Which of 10 films with (001) faces that contain gold has a surface energy of 1.337 J/m², to within 0.020 J/m²? To answer this, candidates are calculated one after another with EAM, using LAMMPS.

The table below records the mean nearest-neighbour distance of the candidates, taken from earlier calculations.

| candidate | crystal structure | film | mean nearest-neighbour distance (Å) |
|---|---|---|---|
| Cu3Au2(001) | C2/m | 5.6 Å | 2.530 |
| AuPd(001) | P2/m | 11.5 Å | 2.762 |
| AuPt3(001) | C2/c | 4.6 Å | 2.704 |
| Au4Pd(001) | C2/m | 18.0 Å | 2.788 |
| TiAu4(001) | I4/m | 7.9 Å | 2.816 |
| NiAu(001) | C2/m | 17.1 Å | 2.585 |
| Cu5Au(001) | P2/m | 12.8 Å | 2.554 |
| AgAu4(001) | C2/m | 12.3 Å | 2.775 |
| Ta8Au(001) | I4/mmm | 3.4 Å | 2.691 |
| AgAu6(001) | C2/m | 12.7 Å | 2.778 |

The choice among the candidates draws on earlier results for films with (001) faces that contain gold, in which those with a larger mean nearest-neighbour distance mostly have a lower surface energy.

The first candidate is AuPt3(001), whose surface energy comes out as 1.053 J/m². The result lies below the target. Accordingly, NiAu(001) was selected, whose mean nearest-neighbour distance of 2.585 Å is smaller. Its calculation yielded 1.327 J/m². This crystal meets the requirement, and the search is accordingly closed.